### Setting the maximum atomic spin moment of FeSn (P6/mmm) by biaxial strain in the (0001) plane

The goal is the biaxial strain in the (0001) plane at which FeSn (P6/mmm) has a maximum atomic spin moment of 2.08 μB, to within 0.01 μB. Each run uses PBE in GPAW 26.7.0. The choice of setting is limited to -1.2, 0, +1.2 and +2.4 %.

Start at 0 %. This gives 1.95 μB. The value is too low, and one point gives no direction. A second run at +1.2 % gives 2.02 μB. A straight line through the last two results points to +2.2 %. The nearest setting we can use is +2.4 %. It gives 2.08 μB. This meets the target, 2.08 μB, within the tolerance. The search took three runs.